**Screening crystals of three elements for a target minimum direct gap**

This workflow searches 10 crystals of three elements for one whose minimum direct gap equals 3.0 eV to within 0.1 eV, calculating candidates one after another with r2SCAN in GPAW. A prior relaxation with r2SCAN+D3(BJ) provided the crystal structures on which these calculations are based. The table below gives the mean atomic mass of each candidate, which is available before the search begins.

| candidate | structure | mean atomic mass (u) |
|---|---|---|
| Sb4Se3S3 | Pm | 82 |
| Sn2Se3S | Pc | 84 |
| TiSnS4 | P3m1 | 49 |
| MgHfO3 | P4mm | 50 |
| Mo2SeS3 | Pm | 61 |
| In2SeS | P3m1 | 85 |
| Ga3In5Te8 | P3m1 | 113 |
| AlBN2 | Pmm2 | 16 |
| Mo2SeS3 | Cm | 61 |
| TiSnSe4 | P-3m1 | 80 |

The choice is guided by earlier results for crystals of three elements, where the minimum direct gap is mostly smaller when the mean atomic mass is higher.

The first calculation, for Mo2SeS3 (Pm), yields 1.6 eV.

Since the result lies below the target, a crystal with a lower mean atomic mass is taken next: AlBN2, at 16 u, which gives 3.0 eV.

This crystal is therefore the one the search was looking for, and the search ends after two runs.